## Target density of TiVO4 (I-4m2): scan over pressure

The density of TiVO4 (I-4m2) was to be brought to 4.562 g/cm³, within 0.020 g/cm³, by choice of the pressure. The runs used PBEsol in Quantum ESPRESSO 7.5. Runs were possible only at the following settings: 0, 4, 8, 12 and 16 GPa.

The first run, at 4 GPa, gave 4.226 g/cm³.

With the value so far too low, the search moved to the side indicated by the physics, because pressure raises the density. The run at 12 GPa gave 4.442 g/cm³.

From the last two runs, a linear estimate pointed to about 16.4 GPa. At 16 GPa, the nearest setting available, the result was 4.553 g/cm³.

At 16 GPa, with 4.553 g/cm³, the target was met after three runs.